Target: a lattice thermal conductivity at 300 K of 14.43 W/(m K) ± 0.60 W/(m K) for Sc2AlN3 (P-3m1). Runs with PBEsol in VASP 6.6.1 vary the biaxial strain in the (10-10) plane until the target is met. Runs are possible only at 0, +1, +2 and +3 %.

A run at 0 % opens the search with 22.84 W/(m K). The first run uses the setting at one end of the range and gives a value that is too high. Only settings on one side remain, so +2 % comes next. It gives 14.75 W/(m K). With this result inside the tolerance, the search ends. It takes two runs in all.